The runs below seek the pressure at which W2MoSi6 (C222) has a lattice parameter b of 7.876 Å, within 0.006 Å. All of them were carried out with LDA in GPAW. Calculations in this data set can be run only at 0, 2.5, 5 and 10 GPa, and no intermediate settings are available.

The search begins at 5 GPa, where the result is 7.838 Å. The value so far was too low, and since pressure usually shortens the lattice parameters, the search moved to 2.5 GPa, which gave 7.865 Å. That step moved toward the target without reaching it. Going further in the same direction, the run at 0 GPa gives 7.893 Å. No setting met the tolerance. 0 GPa and 2.5 GPa are neighbouring settings whose results lie on either side of the target of 7.876 Å, but neither comes close enough. The closer of the two is 2.5 GPa, with 7.865 Å, and a straight line between the two results reaches the target at about 1.5 GPa.

The following table records each of the runs described above, kept in the order in which they were made.

| pressure (GPa) | b (Å) |
|---|---|
| 5 | 7.838 |
| 2.5 | 7.865 |
| 0 | 7.893 |